Band gap of MgSiO3 (R-3) as a function of biaxial strain in the (0001) plane

We look for the biaxial strain in the (0001) plane that brings the band gap of MgSiO3 (R-3) to 5.599 eV. A deviation of 0.060 eV is allowed. The method is PBEsol, in VASP. The choice of setting is limited to -1.5, 0, +1.5 and +3 %.

First run: −1.5 %. Result: 6.334 eV.
The first value was too high, and it came from an end setting. Only one direction is open. The next run uses +1.5 % and gives 5.610 eV.
This meets the target 5.599 eV. No further runs are needed.